Our goal is a substitution energy of 1.907 eV, within 0.200 eV, among 10 indium-doped crystals. We compute the substitution energy of one candidate after another with r2SCAN+D3(BJ)-ATM in the unnamed plane-wave code.

The table lists the distance to the site's neighbours of every candidate, taken from earlier calculations.

```
candidate    crystal structure                      defect  mean distance to neighbours (Å)
CdSnO3                     R-3  In-doped, cell of 40 atoms                             2.24
Zn3Ga2Se6                   R3  In-doped, cell of 33 atoms                             2.69
CuAgHgSiSe4                I-4  In-doped, cell of 32 atoms                             2.74
AuIrMo6                   Pm-3  In-doped, cell of 32 atoms                             2.82
MgSiO3                    Cmcm  In-doped, cell of 60 atoms                             2.07
ZnCu2SiSe4              Pmn2_1  In-doped, cell of 32 atoms                             2.74
Sc2Ge2O7                  C2/m  In-doped, cell of 33 atoms                             2.01
ZnGeO3                    Pnma  In-doped, cell of 40 atoms                             2.10
MgSiP2                   I-42d  In-doped, cell of 40 atoms                             2.57
Mg2GeO4                 spinel  In-doped, cell of 56 atoms                             2.03
```

The choice follows a trend seen in earlier results for indium-doped crystals. Those with a larger distance to the site's neighbours mostly have a lower substitution energy. Our first choice, In-doped MgSiO3, yields 6.736 eV. Since the value lies above the target, we move to a larger distance to the site's neighbours and take In-doped AuIrMo6, at 2.82 Å. It yields -0.125 eV. Joining the last two results with a straight line, we expect the target near a distance to the site's neighbours of 2.60 Å. The nearest candidate left is In-doped MgSiP2, with 2.57 Å. It yields 1.891 eV. With this crystal the search is complete after three runs, since it is the one we are looking for.